Selecting one of the crystals that contain indium by its mean nearest-neighbour distance

The question is which of 8 crystals that contain indium has a mean nearest-neighbour distance of 1.939 Å, within 0.020 Å. I calculate the mean nearest-neighbour distance with PBE in VASP, one candidate at a time. The mean atomic mass is already known for every candidate and is listed below.

| candidate | mean atomic mass (u) |
|---|---|
| InH2Cl (P6/mmm) | 38 |
| InAgIr4O8 (F-43m) | 80 |
| KInRh (half-Heusler) | 86 |
| GaInS2 (I222) | 62 |
| In2BSb2P (C2/m) | 86 |
| Sc3InN4 (C2/c) | 38 |
| Ga3InN4 (Pmc2_1) | 48 |
| Al2InN3 (Pm) | 35 |

My choice follows a trend from earlier results for crystals that contain indium: a higher mean atomic mass mostly means a larger mean nearest-neighbour distance.

I began with Ga3InN4. Its mean nearest-neighbour distance comes out as 1.991 Å. Above the target, so next comes InH2Cl, whose mean atomic mass is lower at 38 u. It gives 2.262 Å. This is against the rule of thumb: InH2Cl lies further from the target than before. Other factors besides mean atomic mass play a part, so I keep searching. Since the result is above the target, I picked a crystal with a lower mean atomic mass: Al2InN3, at 35 u. It gives 1.945 Å. The result meets the target value 1.939 Å, so this is the crystal I was looking for.